# Finding a crystal with a chosen transverse speed of sound among crystals of space group P3m1 that contain germanium

Among 9 crystals of space group P3m1 that contain germanium, we look for a transverse speed of sound of 2.205 km/s, within 0.100 km/s. The transverse speed of sound of each candidate is calculated in turn, with MACE-MPA-0 in MACE. The table below lists the mean nearest-neighbour distance of each candidate, taken from earlier calculations.

\begin{tabular}{lr}
\hline
candidate & mean nearest-neighbour distance (Å) \\
\hline
GeSiC2 & 1.9353 \\
Ge3Sn5Pb4 & 2.7914 \\
V4GeSnC4 & 2.0210 \\
NiRu2SiGe2 & 2.5009 \\
MgGePN & 2.0351 \\
Si8Ge3Sn & 2.4115 \\
CoPdGe & 2.4746 \\
TaCoNi3Ge & 2.3927 \\
TiCo6Si3Ge3 & 2.3917 \\
\hline
\end{tabular}

Among crystals of space group P3m1 that contain germanium, a larger mean nearest-neighbour distance has mostly gone with a lower transverse speed of sound in earlier results. This tells us where to look first.

Our first calculation is for NiRu2SiGe2, with a result of 1.062 km/s. We fell short, so next comes TiCo6Si3Ge3, whose mean nearest-neighbour distance of 2.3917 Å is smaller. Its result is 3.600 km/s. Drawing a straight line through the two latest results, we expect the target at a mean nearest-neighbour distance of about 2.4517 Å. We take CoPdGe, at 2.4746 Å, and obtain 1.905 km/s. Fitting a straight line through the last two points, we aim for a mean nearest-neighbour distance of about 2.4599 Å. That leads us to Si8Ge3Sn (2.4115 Å), which gives 3.432 km/s. After four runs, the search ends without a match. The results so far, together with the rule that guided the search, place the wanted crystal at a mean nearest-neighbour distance between 2.4115 Å and 2.4746 Å, but none of the untried candidates falls in that range. The closest result was that of CoPdGe, at 1.905 km/s.